At which strain along [0001] under uniaxial stress does the extinction coefficient at 589 nm of Mg4ZnHgAs4 (P3m1) reach 0.676, within 0.005? We answer this with calculations using HSE06 in VASP 6.6.1. Runs can be done at -4.5, -3, -1.5 and 0 %, and at no other setting.

We start at -4.5 %. The result is 0.685. The result of the first run, made at the edge of the range of settings, was above the target. This leaves settings on one side only. Of these, -1.5 % is run next, with the result 0.625. The target is between what -4.5 % and -1.5 % give. The next setting, -3 %, lies between them and gives 0.661. Settings -4.5 % and -3 % bracket the target of 0.676, yet both results lie outside the tolerance, and no setting exists between them. The best available result is therefore 0.685, obtained with -4.5 %. Drawing a straight line between the two results gives about -3.9 % as the point where the target would be reached.